The biaxial strain in the (001) plane is sought at which LaAl2BiO6 (I-42m) has an in-plane stress of −2.04 GPa within 0.40 GPa. Each run is a PBE calculation in VASP 6.6.1. Calculations are available only at -1.5, -0.75, +0.75 and +1.5 %.

Starting at +1.5 % gives 4.06 GPa. Because more stretching needs more tensile stress, a value that is too high calls for a move to +0.75 %. That setting gives 2.11 GPa.

A linear estimate from the last two runs puts the target near −0.85 %. The closest setting available is −0.75 %, which gives −2.29 GPa. The target −2.04 GPa is met within the tolerance, which ends the search after three runs.

The following table collects each run described, in chronological order.

```
strain (%)  in-plane stress (GPa)
1.5                          4.06
0.75                         2.11
−0.75                       −2.29
```